The question is at which pressure the effective electron mass of KLiI2O8 (R-3m) reaches 0.411 mₑ, within 0.008 mₑ, and PBEsol calculations in Quantum ESPRESSO 7.5 are used to find it. Keep in mind that the available settings are limited to 0, 2.5, 5 and 7.5 GPa.

At 0 GPa, the first result is 0.549 mₑ. The first run used the setting at the very end of the range, and its result was too high, so the search continued with the settings on the only side left, beginning with 2.5 GPa. It gave 0.462 mₑ. Drawing a straight line through the two most recent points puts the target near 4.0 GPa, so the next run is at 5 GPa, the closest setting available, and it yields 0.413 mₑ. That falls within the tolerance, so no further runs are needed.